Electronic permittivity of crystals that contain titanium and selection of a candidate

The aim is to identify which of 14 crystals that contain titanium has an electronic permittivity of 6.767, within 0.200. The electronic permittivity is calculated for one candidate at a time with PBE in the unnamed plane-wave code.

The minimum direct gap of each candidate is known from earlier calculations and is listed below.

```json
[
  {"candidate": "TiO2 (rutile)", "minimum direct gap (eV)": 1.86},
  {"candidate": "HfTiO4 (I4_1/amd)", "minimum direct gap (eV)": 3.56},
  {"candidate": "Zr2HfTiO8 (Pmm2)", "minimum direct gap (eV)": 2.30},
  {"candidate": "BaSrTi2O6 (Fm-3m)", "minimum direct gap (eV)": 1.81},
  {"candidate": "SrTiO3 (cubic perovskite)", "minimum direct gap (eV)": 2.20},
  {"candidate": "Mg2ZrTiS6 (R3)", "minimum direct gap (eV)": 1.39},
  {"candidate": "TiO2 (P4_2/nmc)", "minimum direct gap (eV)": 2.58},
  {"candidate": "TiO2 (P3_121)", "minimum direct gap (eV)": 3.44},
  {"candidate": "Li2TiF6 (P4_2/mnm)", "minimum direct gap (eV)": 4.52},
  {"candidate": "SrTiO3 (I4/mcm)", "minimum direct gap (eV)": 1.93},
  {"candidate": "BaTiO3 (R3m)", "minimum direct gap (eV)": 3.06},
  {"candidate": "Cs4TiGeCl12 (R-3m)", "minimum direct gap (eV)": 2.28},
  {"candidate": "PbTiO3 (P4mm)", "minimum direct gap (eV)": 2.89},
  {"candidate": "TiO2 (P4_2/mnm)", "minimum direct gap (eV)": 1.86}
]
```

Earlier results for crystals that contain titanium show that those with a larger minimum direct gap mostly have a lower electronic permittivity. This is used to guide the choice of candidates.

HfTiO4 was calculated first and yielded 4.960. To bring the value up, the next pick had a smaller minimum direct gap. It was PbTiO3, whose minimum direct gap was 2.89 eV, and the result was 6.087. Joining the last two results by a straight line, the target corresponds to a minimum direct gap of approximately 2.49 eV. The calculation for TiO2 (P4_2/nmc), the nearest remaining candidate at 2.58 eV, gave 7.740. The search was ended without a match. On the basis of the results so far and the rule that guided the search, the wanted crystal is expected to have a minimum direct gap between 2.58 eV and 2.89 eV, but none of the untried candidates falls in that range. The closest result was obtained for PbTiO3, at 6.087.